Choosing the pressure that gives AlGa (P4/mmm) a target volume per atom

Problem: at which pressure does the volume per atom of AlGa (P4/mmm) reach 16.45 Å³, within 0.08 Å³? We answer this with PBE calculations in GPAW 26.7.0. Calculations are available only at the following settings: 0, 2, 4, 6 and 8 GPa.

A first calculation at 6 GPa returns 16.23 Å³. Recall that pressure lowers the volume per atom. The value so far being too low, the next run takes 4 GPa, and the result is 16.61 Å³. Both neighbours, 4 GPa and 6 GPa, miss the target of 16.45 Å³, although it lies between their results. The nearer is 4 GPa, with 16.61 Å³. By linear interpolation, the target would be met at about 4.8 GPa.